We look for a crystal with a defect formation energy of 14.79 eV, give or take 0.60 eV, among 14 point defects in crystals that contain titanium. The defect formation energy is computed for one candidate after another, with PBE in the unnamed code. We already have the outward shift of the neighbours for all candidates from earlier calculations. Here they are:

```
candidate   crystal structure                                                                 defect  mean outward shift of neighbours (Å)
TiV3O8                     Cm                       Ti-on-V antisite (6-fold site), cell of 36 atoms                                 0.016
HfTi5W2C8                C2/m                             Ti vacancy (site 3 of 3), cell of 31 atoms                                 0.091
Ti3WC4                   R-3m                       W-on-Ti antisite (site 2 of 2), cell of 32 atoms                                -0.008
ZrHfTi2O8                 I-4                             Ti vacancy (site 2 of 2), cell of 23 atoms                                 0.184
Hf2TiNb3N6               P3m1                                           Ti vacancy, cell of 47 atoms                                 0.085
Ba2TiPbO6                P4mm                                           Ti vacancy, cell of 39 atoms                                 0.150
Ti9WGe6                  Amm2                             Ge vacancy (site 4 of 4), cell of 31 atoms                                -0.113
TiTaC2                 P4/mmm                                           Ta vacancy, cell of 31 atoms                                 0.043
LiTiO2               I4_1/amd                                           Li vacancy, cell of 31 atoms                                 0.050
LuTiSi                 P4/nmm                                    Si-on-Ti antisite, cell of 24 atoms                                -0.041
BaTiO3                   Cmm2  Ti vacancy, +2.4% biaxial strain in the (110) plane, cell of 29 atoms                                 0.316
ZrTiInN                 P-6m2                                    In-on-Ti antisite, cell of 32 atoms                                 0.106
Ti8C5                    R-3m                              C vacancy (site 1 of 3), cell of 25 atoms                                 0.060
Zr2Ti3N5                 R-3m                      Zr-on-Ti antisite (site 1 of 2), cell of 40 atoms                                 0.061
```

For point defects in crystals that contain titanium, earlier calculations suggest that the outward shift of the neighbours and the defect formation energy tend to rise together: a larger outward shift of the neighbours mostly means a higher defect formation energy. That guides which candidate to try.

To start, we calculate the Ti vacancy in HfTi5W2C8 and get 7.86 eV. Below the target. The Ti vacancy in ZrHfTi2O8 has a larger outward shift of the neighbours, 0.184 Å, and gives 14.72 eV. This is the crystal we were looking for, so the search stops here.